**Finding a crystal with a given volume per atom among crystals that contain manganese**

Which crystal has a volume per atom of 14.6 Å³, within 0.4 Å³? There are 12 crystals that contain manganese to choose from. We calculate the volume per atom for one at a time, with PBEsol in GPAW. The mean atomic mass of each candidate is already known. It is listed below.

```
candidate           mean atomic mass (u)
MnBO3 (R-3)                         22.7
Mn2Cd2Te3Se (Cm)                    99.6
MnNiPtGe (F-43m)                    95.3
MnCoPd3Pt3 (P-4m2)                 127.3
Mn3AlN (Pm-3m)                      41.2
MnGaFe2 (Heusler)                   59.1
MnAgPtPb (F-43m)                   141.3
MnAs (NiAs type)                    64.9
VMn (CsCl type)                     52.9
VMnO4 (Cmmm)                        28.3
HfMnSi2Pb2 (C2/m)                  117.3
MnPbAsP (P3m1)                      92.0
```

For crystals that contain manganese, earlier results link the two properties: a higher mean atomic mass mostly comes with a larger volume per atom. This tells us which candidate to try.

1. For VMnO4, the first candidate, we get 9.5 Å³.
2. This is too low. So we pick a crystal with a higher mean atomic mass: MnGaFe2, with 59.1 u. It gives 11.2 Å³.
3. Draw a straight line through the last two points. It meets the target near a mean atomic mass of 120.7 u. The closest remaining candidate is HfMnSi2Pb2 (117.3 u). The result is 20.0 Å³.
4. A straight line through the last two results puts the target at a mean atomic mass of about 81.6 u. Of the crystals left, MnPbAsP comes nearest, with 92.0 u. It gives 20.2 Å³.
5. The value for MnPbAsP went away from the target. The mean atomic mass is clearly not the only factor. The search continues. We are too high. A crystal with a lower mean atomic mass should help. MnAs has 64.9 u and gives 14.8 Å³.

So this is the crystal we wanted. The search took five runs.